We search 12 crystals that contain oxygen for a crystal whose effective electron mass is 0.985 mₑ to within 0.040 mₑ. Each candidate is calculated separately with vdW-DF-C09, using SIESTA. The crystal structures used here had been relaxed beforehand with PBE. For each candidate, the band gap is available from earlier calculations:

| candidate | band gap (eV) |
|---|---|
| Zn2Al3GaO8 (Cm) | 2.2 |
| Ba2TlReO6 (Fm-3m) | 0.3 |
| AlGaIn2O6 (P-6m2) | 1.5 |
| SiGeSn2O8 (Pmmm) | 0.7 |
| BaSc2HfO6 (R32) | 2.8 |
| Ba4Zr2SnPbO12 (I4/mmm) | 0.7 |
| Ba2ZrPbO6 (P4/mmm) | 0.9 |
| KLaZr2O6 (Imm2) | 3.5 |
| KLiNb2O6 (R3) | 2.5 |
| CsLiNb2O6 (R3m) | 2.8 |
| Mg3CdO4 (C2/m) | 2.2 |
| Sr2ZrSnO6 (Amm2) | 2.1 |

We can use a trend from earlier results for crystals that contain oxygen: those with a larger band gap mostly show a larger effective electron mass. Starting with Ba2ZrPbO6, we obtain 0.275 mₑ. The result lies below the target, so we pick KLiNb2O6, whose band gap of 2.5 eV is larger. Its result is 0.957 mₑ. This crystal therefore meets the target of 0.985 mₑ, and the search is complete.